For InCoNi (P3m1), the biaxial strain in the (0001) plane is varied until the density comes to 8.934 g/cm³, within 0.020 g/cm³. The calculations use SevenNet-l3i5 in SevenNet. Calculations are limited to 0, +1, +2 and +3 %.

Starting at +1 % gives 9.036 g/cm³. Stretching a crystal usually lowers its density. With the value too high, +3 % is the next setting, and it yields 8.809 g/cm³.

A linear estimate from the last two runs puts the target near +1.9 %. The next run is at +2 %, the closest setting available, and gives 8.925 g/cm³. That meets the target of 8.934 g/cm³. Search complete.